Screening crystals that contain cadmium for a target Grüneisen parameter

This search goes through 9 crystals that contain cadmium, calculating the Grüneisen parameter of each in turn with PBEsol in VASP, until one reaches 2.5 within 0.1. Earlier calculations give the shear modulus of each candidate:

| candidate | structure | shear modulus (GPa) |
|---|---|---|
| Cd4Se3S | P-4m2 | 15.78 |
| BaSrCd4As4 | C2/m | 29.10 |
| SrCd2Si2 | I4/mmm | 28.25 |
| Cd4Te3S | P-43m | 14.60 |
| CdPb3Se4 | R-3m | 24.14 |
| ZnCd2S3 | P3m1 | 20.67 |
| Cd3TeSe2 | P-3m1 | 27.03 |
| Li4ZnCd3As4 | P-43m | 34.58 |
| HgCdTe2 | P3m1 | 13.39 |

Earlier results for crystals that contain cadmium show that those with a higher shear modulus mostly have a larger Grüneisen parameter. This guides the choice.

For CdPb3Se4, the first candidate, the Grüneisen parameter is 2.1.

Since the result falls short of the target, Cd3TeSe2 follows, with a higher shear modulus of 27.03 GPa, and yields 2.5.

With a result matching 2.5, this crystal is the one looked for. It took two runs.